# Finding the strain along [110] under uniaxial stress that gives SiO2 (P4_32_12) a chosen density

The question here is which strain along [110] under uniaxial stress sets the density of SiO2 (P4_32_12) to 2.15 g/cm³, within 0.01 g/cm³, and we answer it with PET-OMat-S calculations in UPET. Calculations are possible at -2, -1, 0, +1 and +2 % and at no intermediate or further settings.

We start at -1 % and obtain 2.20 g/cm³.

So far the result is too high, and stretching a crystal usually lowers its density. The search therefore continues with 0 % and obtains 2.17 g/cm³.

A straight line through the two latest results crosses the target near +0.7 %. We therefore calculate at +1 %, the nearest setting, and get 2.15 g/cm³.

This is close enough to the target of 2.15 g/cm³, which ends the search after three runs.